# Which of the crystals that contain strontium has the wanted maximum zone-centre phonon frequency without LO shift

We look among 11 crystals that contain strontium for one whose maximum zone-centre phonon frequency without LO shift is 430.0 cm⁻¹, to within 20.0 cm⁻¹. Each candidate is calculated separately with PET-OMat-S in UPET 0.3.1. The table lists the known mean atomic mass of each candidate.

```
candidate      structure  mean atomic mass (u)
SrCaMg4Sb4          P2/m                    71
SrAl2In2            Imm2                    74
Sr2ZnOsO6         P4/mmm                    53
KSrAl2Au2             Cm                    96
Sr2CoWS6           Fm-3m                    61
Sr2CaMgCu4Sb4       C2/m                    82
Sr4As3             I-43d                    82
Sr2ZrNbO6         P4/mmm                    46
SrCaO2              Pnma                    40
Sr2HfPbO6         P4/mmm                    66
Sr2InPS6            Pmm2                    51
```

The choice is guided by earlier results for crystals that contain strontium, in which a higher mean atomic mass mostly meant a lower maximum zone-centre phonon frequency without LO shift.

Starting with Sr2ZrNbO6, we get a maximum zone-centre phonon frequency without LO shift of 750.1 cm⁻¹. Too high, so we go to a higher mean atomic mass: SrCaMg4Sb4 (71 u), which gives 255.5 cm⁻¹. The last two results, on a straight line, point to a mean atomic mass of about 62 u. Sr2CoWS6 is closest with 61 u and gives 426.9 cm⁻¹. That matches the target of 430.0 cm⁻¹, so this crystal is the one, found after three runs.